Which of 13 crystals of space group P-3m1 that contain phosphorus has a density of 9.547 g/cm³, within 0.200 g/cm³? The density is calculated for one candidate at a time, with PBEsol in the unnamed plane-wave code. The candidates and their known mean atomic mass are as follows.

\begin{tabular}{lr}
\hline
candidate & mean atomic mass (u) \\
\hline
Ti3Mo3P4C2 & 48.3 \\
Zr2PC & 56.4 \\
SrCd2P2 & 74.9 \\
CrMoP2 & 52.5 \\
Ta2NbP3 & 91.3 \\
ScBP2 & 29.4 \\
MgBe2P2 & 20.9 \\
EuZn2P2 & 68.9 \\
BaCd2P2 & 84.8 \\
P2O3 & 22.0 \\
SrCaCu2P2 & 52.8 \\
InBP2 & 46.9 \\
Mg3P2 & 27.0 \\
\hline
\end{tabular}

For crystals of space group P-3m1 that contain phosphorus, earlier results indicate that a higher mean atomic mass mostly goes with a higher density, and the choice of candidates is guided by this. The first candidate is EuZn2P2, and its density comes out as 6.087 g/cm³. The value is below the target, which points to a higher mean atomic mass. Accordingly, Ta2NbP3 (mean atomic mass 91.3 u) is calculated and gives 9.607 g/cm³. This crystal is therefore the one that was sought, and the search ends here.